The task is to determine the strain along [11-20] under uniaxial stress that brings the transverse strain of Al2SbAs (R3m) to -0.24 % ± 0.05 %, by calculations with PET-MAD-S 1.6 in UPET 0.3.1. Only the settings -2, -1, +1 and +2 % can be computed.

Starting at +2 %, the calculation returns -0.52 %. The value so far is too low. Since a crystal that is stretched in one direction usually shrinks across it, the next setting is +1 %. It gives -0.27 %. The target was -0.24 %. This result is within the tolerance, so no further run is needed.